Which of 13 crystals of space group R3m has a mean nearest-neighbour distance of 2.204 Å, within 0.030 Å? The mean nearest-neighbour distance is calculated for one candidate at a time with optB88-vdW in CP2K.

For each candidate the mean atomic mass is known beforehand:

| candidate | mean atomic mass (u) |
|---|---|
| WMoC | 97.27 |
| Cd2Pb2TeS3 | 107.88 |
| ScNbPS2 | 46.59 |
| In2SbAs | 106.58 |
| ZrSeS | 67.42 |
| Ga2O3 | 37.49 |
| Si3Ge2C5 | 28.96 |
| ZnCdTeSe | 96.09 |
| ZnSnN2 | 53.03 |
| Ga2TeSe2 | 85.00 |
| TaSeS | 97.33 |
| MoTe2 | 117.05 |
| InS | 73.44 |

In earlier results for crystals of space group R3m, those with a higher mean atomic mass mostly showed a larger mean nearest-neighbour distance. Candidates are chosen with this in mind. The first calculation, of ZrSeS, yields 2.642 Å. Too high, so the search turns to a lower mean atomic mass, choosing Si3Ge2C5 (28.96 u), which gives 1.825 Å. A straight line through the last two results puts the target at a mean atomic mass of about 46.80 u. Of those left, ScNbPS2 comes nearest (46.59 u) and gives 2.510 Å. From the last two results, a linear estimate gives a mean atomic mass of about 38.71 u. The closest candidate left is Ga2O3 (37.49 u), which gives 1.971 Å. The results so far and the search rule place the sought crystal at a mean atomic mass between 37.49 u and 46.59 u, but none of the remaining candidates falls in this range. The closest result, 1.971 Å, was obtained for Ga2O3.